Determination of the biaxial strain in the (001) plane yielding a specified volume per atom for HfTiO4 (Pc)

For HfTiO4 (Pc), the biaxial strain in the (001) plane that brings the volume per atom to 10.54 Å³ within 0.01 Å³ was sought through calculations with PBEsol in the unnamed code. Calculations can be performed only at the following settings: -2.4, -1.6, -0.8 and 0 %.

The calculation at 0 %, the first of the series, gave 10.73 Å³. Because stretching a crystal usually gives it more volume, a value that is too high indicates on which side the next setting should lie. Accordingly, −0.8 % was tried, with a result of 10.64 Å³.

By a linear estimate, the target is reached at about −1.69 %. The run at the nearest setting, −1.6 %, yielded 10.55 Å³. The target of 10.54 Å³ was thus met within the tolerance, and no further runs were made.

The calculations described above are collected in the table that follows, in the order in which they were made.

```
strain (%)  volume per atom (Å³)
0                          10.73
−0.8                       10.64
−1.6                       10.55
```